At which uniaxial strain along z does TlBr (CsCl type) reach a volume per atom of 28.89 Å³, within 0.04 Å³? We answer this with LDA calculations in the unnamed code. Any run has to use one of -1, 0, +1.5 and +2 %.

First, at 0 %: 28.30 Å³.

So far the result is too low. Given that stretching a crystal usually gives it more volume, +2 % is the natural next step, and it gives 28.87 Å³.

After two runs, +2 % gives 28.87 Å³, which meets the target of 28.89 Å³.